Task: find the strain along [0001] under uniaxial stress at which Si3Ge3N8 (P-6) has a uniaxial stress of -8.1 GPa ± 0.8 GPa, using PET-OMat-S in UPET 0.3.1. Runs can be done only at -2, -1, +1 and +2 %.

Starting point: -1 %, giving -4.2 GPa. So far the result is too high, and more stretching needs more tensile stress. The search therefore moves to -2 % and obtains -8.6 GPa.

That meets the target -8.1 GPa within the tolerance. Search complete after two runs. Interpolation between runs puts the exact value of -8.1 GPa at about -1.89 %.